Target: a surface energy of 1.2 J/m², with a tolerance of 0.1 J/m². Candidates: 12 films with (11-20) faces. Each is calculated in turn with PBE in VASP.

For each candidate, the mean nearest-neighbour distance from earlier calculations is listed here.

| candidate | crystal structure | film | mean nearest-neighbour distance (Å) |
|---|---|---|---|
| IrRuSi4(11-20) | R-3m | 6.0 Å | 2.41 |
| AgBiAsI(11-20) | P3m1 | 8.5 Å | 2.75 |
| Pb2TeSe(11-20) | R-3m | 9.0 Å | 2.94 |
| AlGaO3(11-20) | R3c | 4.9 Å | 1.85 |
| AlP(11-20) | wurtzite | 7.8 Å | 2.34 |
| CsLuS2(11-20) | R-3m | 4.0 Å | 2.83 |
| MnZnTeO(11-20) | P3m1 | 5.9 Å | 2.12 |
| MoN(11-20) | WC type | 5.7 Å | 2.09 |
| MgO(11-20) | P6_3/mmc | 5.3 Å | 1.99 |
| AlInBAs3(11-20) | P3m1 | 3.9 Å | 2.26 |
| GaCuO2(11-20) | P6_3/mmc | 4.5 Å | 1.85 |
| In5As4P(11-20) | R3m | 6.5 Å | 2.64 |

Earlier results for films with (11-20) faces show that those with a larger mean nearest-neighbour distance mostly have a lower surface energy. We use this to guide the choice.

For Pb2TeSe(11-20), the first crystal calculated, the surface energy is 0.2 J/m². The result is below the target, which points to a crystal with a smaller mean nearest-neighbour distance. For AlInBAs3(11-20), with a mean nearest-neighbour distance of 2.26 Å, the value obtained is 0.3 J/m². Because the result is too low, AlGaO3(11-20) is calculated next. Its mean nearest-neighbour distance of 1.85 Å is smaller, and it yields 1.5 J/m². From the last two results, a linear estimate places the target at a mean nearest-neighbour distance of about 1.95 Å. Among the candidates left, MgO(11-20) with 1.99 Å is nearest. It gives 1.2 J/m². This crystal meets the target, and the search ends after four runs.